Among 14 crystals of four elements, we look for one whose formation energy comes to −1.976 eV/atom, allowing 0.100 eV/atom. The formation energy is obtained with PBE in VASP 6.6.1, candidate by candidate.

Each candidate has a mean nearest-neighbour distance known from earlier calculations. These values appear in the following table.

```json
[
  {"candidate": "Sr2HfPbO6", "structure": "Fm-3m", "mean nearest-neighbour distance (Å)": 2.249},
  {"candidate": "CoNi2Cu4Ir", "structure": "Pm", "mean nearest-neighbour distance (Å)": 2.529},
  {"candidate": "CuAgPtSn", "structure": "F-43m", "mean nearest-neighbour distance (Å)": 2.796},
  {"candidate": "Nb2WCN2", "structure": "Amm2", "mean nearest-neighbour distance (Å)": 2.210},
  {"candidate": "CoIrRu2Si8", "structure": "R-3m", "mean nearest-neighbour distance (Å)": 2.398},
  {"candidate": "ZrHfTi2Si8", "structure": "Cm", "mean nearest-neighbour distance (Å)": 2.538},
  {"candidate": "Sr2LaRuO6", "structure": "R-3", "mean nearest-neighbour distance (Å)": 2.132},
  {"candidate": "Mg2GaInO5", "structure": "P6_3/mmc", "mean nearest-neighbour distance (Å)": 1.996},
  {"candidate": "Ga5SbAs2P2", "structure": "I-4m2", "mean nearest-neighbour distance (Å)": 2.470},
  {"candidate": "CaAl2SiPb", "structure": "P3m1", "mean nearest-neighbour distance (Å)": 2.699},
  {"candidate": "TaNb4CN4", "structure": "P3m1", "mean nearest-neighbour distance (Å)": 2.227},
  {"candidate": "Sr2SnPbO6", "structure": "C2/m", "mean nearest-neighbour distance (Å)": 2.187},
  {"candidate": "Sr4ZrHfO8", "structure": "P2/m", "mean nearest-neighbour distance (Å)": 2.228},
  {"candidate": "CaHfFe2O6", "structure": "R32", "mean nearest-neighbour distance (Å)": 1.990}
]
```

For crystals of four elements, earlier results link a larger mean nearest-neighbour distance to a higher formation energy in most cases. The choice of the next candidate follows this rule. Calculated first, CoIrRu2Si8 has a formation energy of −0.364 eV/atom. The result lies above the target. The next candidate therefore has a smaller mean nearest-neighbour distance, namely CaHfFe2O6 at 1.990 Å, and gives −2.123 eV/atom. The linear estimate from the last two results is a mean nearest-neighbour distance of about 2.024 Å. Closest to this among those left is Mg2GaInO5 at 1.996 Å, giving −2.169 eV/atom. With Mg2GaInO5, the result departs from the target rather than approaching it. This shows that the mean nearest-neighbour distance is not all that matters, and the search continues. Being too low, the value points to a larger mean nearest-neighbour distance. Accordingly, Sr2SnPbO6 (2.187 Å) is calculated next, giving −1.963 eV/atom. Here the target of −1.976 eV/atom is met, and the crystal in question has been found after four runs.